For Al3In2P5 (R3m), the biaxial strain in the (0001) plane was sought at which the strain normal to the plane equals 0.533 % to within 0.100 %, using UPET 0.3.1 with PET-MAD-S 1.6. Only the settings -2, -1, +1 and +2 % can be used for the runs.

The first setting tested was +1 %, giving -0.519 %. As the result is too low and a crystal that is stretched in a plane usually gets thinner across it, the search was moved accordingly. With -2 %, 1.040 % was obtained. A linear estimate from the last two results places the target near -1.0 %. The closest available setting is -1 %, which gave 0.505 %. The target of 0.533 % is thereby met within the tolerance, and the search was stopped.